Among 10 films that contain niobium, one with a band gap of 3.99 eV within 0.10 eV is sought. The calculations use LDA in VASP, one candidate at a time.

Each candidate's mean nearest-neighbour distance, taken from earlier calculations, appears in the following table.

```
candidate	crystal structure	film	mean nearest-neighbour distance (Å)
LiNbO3(0001)	R-3	18.5 Å	1.91
Ta2NbAl9(100)	C2/m	8.5 Å	2.67
NaNbO3(11-20)	R3c	8.1 Å	1.93
Li2TaNbN4(010)	C2/m	7.6 Å	2.01
Li2NbBiO6(11-20)	R-3	7.7 Å	1.92
Ta2NbCN2(010)	Amm2	13.7 Å	2.05
Nb2O5(010)	Pmmn	12.8 Å	1.87
HfNbN2(11-20)	P-3m1	7.5 Å	2.10
HfNbCN(11-20)	R3m	7.9 Å	2.10
NbWB2(010)	Amm2	8.0 Å	2.05
```

Guiding the choice is a rule from earlier results for films that contain niobium: as mean nearest-neighbour distance rises, band gap mostly falls. The first candidate is HfNbCN(11-20), with a band gap of 0.00 eV. Too low. Next is LiNbO3(0001), whose mean nearest-neighbour distance of 1.91 Å is smaller, with a result of 3.95 eV. That matches 3.99 eV closely enough, so the search stops after two runs.